Calculations with PBEsol in VASP 6.6.1 were used to establish the share of Se replaced by S at which Ti5Se4 (I4/m) attained a lattice parameter c of 3.43 Å, with a tolerance of 0.01 Å. The grid of settings comprised 0, 25, 50, 75 and 100 % only.

At 50 %, the initial calculation yielded 3.37 Å. As the first result lay below the target and its dependence on the setting was not yet known, the next run was made at 75 %. This gave 3.33 Å. The direction was therefore reversed, and the run at 25 % gave 3.40 Å. A straight line through the last two runs reached the target at about 4 %. The nearest available setting was 0 %, which gave 3.43 Å. This was within the tolerance, and the search ended.

Each calculation reported in this section appears in the table below, in the order in which it was run.

| share replaced (%) | c (Å) |
|---|---|
| 50 | 3.37 |
| 75 | 3.33 |
| 25 | 3.40 |
| 0 | 3.43 |